Search for a specific maximum zone-centre phonon frequency without LO shift among crystals that contain gallium

To find a maximum zone-centre phonon frequency without LO shift of 324.7 cm⁻¹, within 20.0 cm⁻¹, among 10 crystals that contain gallium, I ran PBEsol calculations in VASP 6.6.1 for one candidate after another. Earlier calculations provide the bulk modulus for every candidate, as shown in the following table.

```
candidate            bulk modulus (GPa)
Al2Ga3InN6 (R3)                     182
YGaCu2O4 (P-3m1)                    133
ScGa2InO6 (P3m1)                    179
Al2Ga2InAs5 (I-4m2)                  67
GaBSbN (Pmn2_1)                     115
Zn2GaCuS4 (I-42m)                    83
GaIn2Sb3 (Imm2)                      45
LuGa2BiO6 (P4/mmm)                  197
Ga4Sb2AsP (Pm)                       61
AlGa2InBi2As2 (Pm)                   50
```

The choice of the next candidate is guided by earlier results for crystals that contain gallium, in which a higher bulk modulus mostly coincided with a higher maximum zone-centre phonon frequency without LO shift.

1. The calculation for ScGa2InO6, the first candidate, gives 708.8 cm⁻¹.
2. Since the result is above the target, I chose a crystal with a lower bulk modulus, namely Zn2GaCuS4 (83 GPa), which gave 350.4 cm⁻¹.
3. A linear estimate from the last two results points to a bulk modulus near 76 GPa. The closest remaining candidate is Al2Ga2InAs5, at 67 GPa, which gives 373.7 cm⁻¹.
4. This result for Al2Ga2InAs5 runs against the expected trend, so the bulk modulus cannot be relied on entirely. Since the result is above the target, I chose a crystal with a lower bulk modulus, namely AlGa2InBi2As2 (50 GPa), which gave 332.4 cm⁻¹.

With this result, the crystal sought has been found, after four runs.